A value of the biaxial strain in the (010) plane is sought for which NiSb2 (Pnnm) has a maximum zone-centre phonon frequency without LO shift of 242.12 cm⁻¹, within 0.40 cm⁻¹. The maximum zone-centre phonon frequency without LO shift is calculated with PET-MAD-S 1.6 using UPET 0.3.1. Runs are limited to the following settings: -1.6, -0.8, 0, +0.8 and +1.6 %.

The first run, at 0 %, gives 237.61 cm⁻¹. Too low a value is obtained, and with one run alone the direction cannot be judged. A second run at +1.6 % gives 233.96 cm⁻¹.

From a straight line through the two latest points, the target is expected at about -1.98 %. A run at -1.6 %, the nearest possible setting, gives 242.39 cm⁻¹. The tolerance is met, and no further runs are needed. In all, three runs were made.

The following table lists every run mentioned in the preceding text, in the sequence in which the runs were made.

| strain (%) | max. phonon at Γ, no LO shift (cm⁻¹) |
|---|---|
| 0 | 237.61 |
| 1.6 | 233.96 |
| -1.6 | 242.39 |